This entry searches for the strain along [0001] under uniaxial stress at which the transverse strain of BaPb3 (R-3m) is −0.53 %, allowing 0.06 %. LDA calculations in VASP supply the values. For reference, the settings that can be run are -2, -1, +1 and +2 %. Values in between cannot be computed directly.

I start at −1 %, which gives 0.28 %.

The value so far is too high. Since a crystal that is stretched in one direction usually shrinks across it, the next run moves to +2 %, which gives −0.55 %.

With this result inside the tolerance, the search is complete after two runs.

By interpolation, the value would be exactly −0.53 % near +1.93 %.